Picking out a crystal with the right effective electron mass from crystals of space group P-42m

We have 10 crystals of space group P-42m, and we want to find one with an effective electron mass of 0.53 mₑ, within 0.02 mₑ. The effective electron mass is calculated with PBEsol in VASP, one candidate at a time.

The table below lists the band gap of each candidate, known from earlier calculations.

```
candidate   band gap (eV)
Y2ScGaN4              0.5
Ag2HgI4               1.0
In2CdSe4              0.9
Zr3HfO8               4.1
Na2CaYCuS4            1.5
Al2InBN4              2.0
Mg4Te2SeS             1.7
Zn2CdHgTe4            0.4
Al2GaInN4             1.9
Al2CdTe4              1.4
```

Let us use what is already known about crystals of space group P-42m. For these crystals, earlier results show that a larger band gap mostly comes with a larger effective electron mass, and this helps us decide which candidate to try.

Our first choice is Al2GaInN4, and the calculation gives 0.21 mₑ.

Since the value is too low, a crystal with a larger band gap is chosen next. This is Zr3HfO8, with 4.1 eV, and it gives 0.78 mₑ.

To bring the value down, a crystal with a smaller band gap is needed. Al2InBN4, with a band gap of 2.0 eV, gives 0.27 mₑ.

Here the search stops without a result. If we follow the rule that guided it and look at the values gathered so far, the band gap we are after should be between 2.0 eV and 4.1 eV. No untried candidate sits inside those bounds. Of all the crystals we computed in three runs, Zr3HfO8 came closest, with a value of 0.78 mₑ.